The aim was to find the strain along [100] under uniaxial stress at which the volume per atom of Sr6SnPbO2 (P4/mmm) reached 26.40 Å³, within 0.03 Å³. Calculations with MACE-MPA-0+D3(BJ) in MACE were used. Runs were possible only at -2, -1, 0, +1 and +2 %.

The first run, at 0 %, gave 26.70 Å³.

It is known that stretching a crystal usually gives it more volume. Because the current value was too high, -2 % was chosen next. It gave 26.42 Å³.

The tolerance was met at this point, and the search for 26.40 Å³ was complete.